Finding a wanted band gap among crystals of three elements

I sought, among 14 crystals of three elements, a crystal with a band gap of 3.6 eV within 0.2 eV. The band gap was computed with G0W0@r2SCAN in VASP, one candidate at a time. Before these calculations, I relaxed the structures with a different method, r2SCAN. For each candidate the mean atomic mass is already known. It is listed in the following table.

| candidate | structure | mean atomic mass (u) |
|---|---|---|
| Li2HfF6 | P-31m | 34 |
| YCuO2 | P6_3/mmc | 46 |
| AlB2N3 | Imm2 | 15 |
| In3As2P | I-4m2 | 88 |
| IrSbS | P2_13 | 115 |
| B5SbAs4 | R3m | 48 |
| Zn5CdTe6 | P31m | 100 |
| ScPO4 | Cmmm | 23 |
| Ga3As2P | I-4m2 | 65 |
| BaWS4 | I4_1/a | 75 |
| Al2Ga3P5 | Imm2 | 42 |
| ZnCd5S6 | P3m1 | 68 |
| SrZrO3 | I4/mcm | 45 |
| BaPdS3 | P6_3/mmc | 68 |

Earlier results for crystals of three elements show that those with a higher mean atomic mass mostly have a smaller band gap. I use this to guide the choice of the next candidate. For BaWS4, the first candidate, I obtain 3.0 eV. Too low. The next choice is therefore BaPdS3, with a lower mean atomic mass of 68 u. Its result is 1.1 eV. Contrary to expectation, BaPdS3 moves the result away from the target. The mean atomic mass is thus only a partial guide, but I keep to the search. Since the value falls short of the target, the next candidate should have a lower mean atomic mass. I chose SrZrO3 (45 u) and obtained 5.5 eV. From the last two results, a linear estimate gives a mean atomic mass of about 55 u for the target. The candidate left with the closest mean atomic mass is B5SbAs4 (48 u), and it gives 1.3 eV. As the value is too low, I went on to YCuO2, whose mean atomic mass of 46 u is lower. The calculation gives 3.6 eV. With this, I have found the crystal sought. The search took five runs.